We are looking for a crystal among 16 crystals of three elements whose Debye temperature is 171.50 K, give or take 20.00 K. Each candidate is calculated separately with MACE-MPA-0 in MACE.

Here are the mean nearest-neighbour distances of the candidates, all from earlier calculations.

```
candidate     structure  mean nearest-neighbour distance (Å)
Hf5CO4             R-3m                                2.251
FeNi2Pt            Pmmm                                2.531
CoNi2Pd            C2/m                                2.518
ScNiP      half-Heusler                                2.446
TaAsP              C2/m                                2.488
AlNi3C            Pm-3m                                2.039
Sc3BiO6             R-3                                2.110
SnSiO4             Cmmm                                1.853
K2Pd3Te4           Fddd                                2.905
Pt4Se3S5             Cm                                2.426
Li2MgHg          P4/mmm                                2.961
CaZnO2              R3m                                2.065
Si2N2O           Cmc2_1                                1.677
ZnSn4Te5         I4/mmm                                3.048
GdAlHg         P6_3/mmc                                2.889
AgAsS2             R-3m                                2.650
```

Earlier results for crystals of three elements show that those with a larger mean nearest-neighbour distance mostly have a lower Debye temperature. We use this to guide the choice.

We start with Pt4Se3S5, which gives 208.25 K. That is too high, so we move to a crystal with a larger mean nearest-neighbour distance: CoNi2Pd, at 2.518 Å. It gives 441.16 K. The result for CoNi2Pd breaks the rule of thumb, a reminder that the mean nearest-neighbour distance is not the only factor. The search continues. To bring the result down, we choose Li2MgHg, whose mean nearest-neighbour distance of 2.961 Å is larger. Its result is 202.83 K. A straight line through the last two results puts the target at a mean nearest-neighbour distance of about 3.019 Å. Among the remaining candidates, ZnSn4Te5 comes nearest (3.048 Å), and it gives 182.30 K. That matches the target within the tolerance, and the search ends with this crystal.